We want to find, among 13 crystals that contain arsenic, one with a minimum direct gap of 2.069 eV (within 0.070 eV). Each candidate is calculated in turn using RPBE in VASP. For the structures themselves, a relaxation with PBEsol was done first, and these calculations start from it.

Here is the mean atomic mass of every candidate, which is already available.

```
candidate     structure  mean atomic mass (u)
CaInAs             P3m1                  76.6
Ba10As5Br4Cl       R-3m                 105.1
Ga6Sb3AsP2         Pmm2                  76.7
Al2InAsP2          P3m1                  50.9
Al4Ga4As5P3          Pm                  53.4
BaCa2As2         Cmc2_1                  73.5
Li6NbAsO8            P2                  21.1
Al5As2P3           Imm2                  37.8
GaBAs2              R3m                  57.6
AlBSbAs             R3m                  58.6
Al6Sb3AsP2         Pmm2                  55.3
Cs2AuAsF6         Fm-3m                  65.2
SrInAs             P3m1                  92.5
```

In crystals that contain arsenic, the mean atomic mass and minimum direct gap have tended to move in opposite directions in earlier results: a higher mean atomic mass mostly means a smaller minimum direct gap. That guides the search.

I started with GaBAs2, whose minimum direct gap comes out as 0.281 eV. This is too low. Going to a lower mean atomic mass leads to Li6NbAsO8, at 21.1 u, which gives 3.462 eV. A straight line through the last two results puts the target at a mean atomic mass of about 37.1 u. Of the remaining candidates, Al5As2P3 is closest, at 37.8 u, and it gives 1.386 eV. At this point there is nothing left to try. The rule we used, together with the values already in hand, puts the mean atomic mass of the wanted crystal between 21.1 u and 37.8 u, with 2.069 eV as the aim. None of the untried candidates has a value in that range. For reference, Al5As2P3 came closest at 1.386 eV.